Our target is a minimum direct gap of 4.034 eV for Ba2TiSi2O8 (P4bm), with a tolerance of 0.004 eV. The setting we vary is the biaxial strain in the (100) plane, and each run uses LDA in GPAW 26.7.0. Only the settings -2.25, -1.5, -0.75 and 0 % can be used for runs.

We start at 0 % and obtain 4.117 eV. With the first result too high and the first setting already at the edge of the range, there is only one direction left to search. Running −0.75 % next gives 4.095 eV. Fitting a straight line to the last two runs places the target at about −2.83 %. We take −2.25 %, the nearest available setting, which yields 4.036 eV. The result is within the tolerance, which ends the search.